My question here is simple: what biaxial strain in the (0001) plane brings the volume per atom of InCoNi (P3m1) to 13.63 Å³, give or take 0.03 Å³? To find out, I ran PBEsol calculations in VASP. Only the following settings could be computed: 0, +1, +2 and +3 %.

At +3 %, the result is 13.85 Å³.

So far the value was too high. It is well established that stretching a crystal usually gives it more volume, so the next setting to try was +2 %, and it gave 13.65 Å³.

Since this is within the tolerance, there was no need for another run.